Which of 13 crystals that contain oxygen reaches a volume per atom of 7.6 Å³, to within 0.5 Å³? Candidates are calculated in turn with LDA in VASP.

For all candidates, the mean atomic mass is available beforehand:

```
candidate         structure  mean atomic mass (u)
TiHgO3     cubic perovskite                 59.29
FePbO3     cubic perovskite                 62.21
KInW2O6               Fm-3m                 61.76
CsMoO4                F-43m                 48.81
TiO                 WC type                 31.93
MgO               NiAs type                 20.15
KZrO3      cubic perovskite                 35.66
LiO                P6_3/mmc                 11.47
AgO                    C2/c                 61.93
CsMgBiO3                 Cm                 69.03
Al2O3                    P1                 20.39
CO2                P4_32_12                 14.67
KPbO3      cubic perovskite                 58.86
```

Within crystals that contain oxygen, those with a higher mean atomic mass have mostly shown a larger volume per atom in earlier results, and the selection follows this rule. For TiHgO3, the first candidate, the result is 11.2 Å³. The value is too high, which points to a lower mean atomic mass. The next candidate, KZrO3 at 35.66 u, gives 14.1 Å³. The step to KZrO3 led away from the target, against the rule of thumb, so the mean atomic mass cannot be the whole story. The search carries on. With the result above the target, the search moves to a lower mean atomic mass and takes CO2 (14.67 u), which gives 7.3 Å³. This is the crystal sought, and the search ends.